Target: a band gap of 1.878 eV, within 0.100 eV, for one of 13 films with (100) faces. Calculations are done one at a time with r2SCAN in the unnamed plane-wave code.

The table below gives the mean nearest-neighbour distance of the candidates as found in earlier calculations.

\begin{tabular}{lrrr}
\hline
candidate & crystal structure & film & mean nearest-neighbour distance (Å) \\
\hline
MgFeF4(100) & Cmmm & 6.7 Å & 1.9574 \\
Zn2GaNO2(100) & Cmc2\_1 & 9.6 Å & 1.9087 \\
ScZrTaO6(100) & P4\_2nm & 9.6 Å & 1.9554 \\
YSc2InN4(100) & I-4m2 & 11.6 Å & 2.2303 \\
Pb3O4(100) & Pbam & 10.2 Å & 2.2164 \\
PtRu3(100) & Imm2 & 4.1 Å & 2.4673 \\
Li2ScInO4(100) & I-4m2 & 4.2 Å & 2.0968 \\
CsAgF3(100) & I4/mcm & 9.5 Å & 2.2513 \\
Lu4S5O(100) & C2 & 19.6 Å & 2.4174 \\
BaCuAgGe2(100) & – & 9 Å, Cu at the surface & 2.6670 \\
Bi2SO2(100) & Pnnm & 3.8 Å & 2.2417 \\
Ta4W(100) & I4/m & 7.3 Å & 2.7147 \\
TiWO5(100) & Pmn2\_1 & 3.8 Å & 1.7712 \\
\hline
\end{tabular}

For films with (100) faces, earlier results link a larger mean nearest-neighbour distance with a smaller band gap in most cases. Candidates are picked with this in mind. The first calculation, for BaCuAgGe2(100), gives 0.000 eV. The result is below target. Next comes CsAgF3(100), whose mean nearest-neighbour distance is smaller at 2.2513 Å, and it gives 0.000 eV. To bring the value up, Zn2GaNO2(100) is chosen (mean nearest-neighbour distance 1.9087 Å, smaller). Result: 1.887 eV. This is the crystal that was looked for, so the search stops here.